At what strain along [010] under uniaxial stress is the mean nearest-neighbour distance of RuAs2 (Pnnm) equal to 2.4806 Å, within 0.0006 Å? SevenNet-0 calculations in SevenNet give the answer. The search is limited to 0, +0.5, +1 and +1.5 %, as runs at other settings are not possible.

First run: +0.5 %, result 2.4837 Å. The current value is too high. It is known that stretching a crystal usually moves its atoms apart. This points to 0 %, and the run there gives 2.4804 Å. The result lies within the tolerance, so no further run is needed.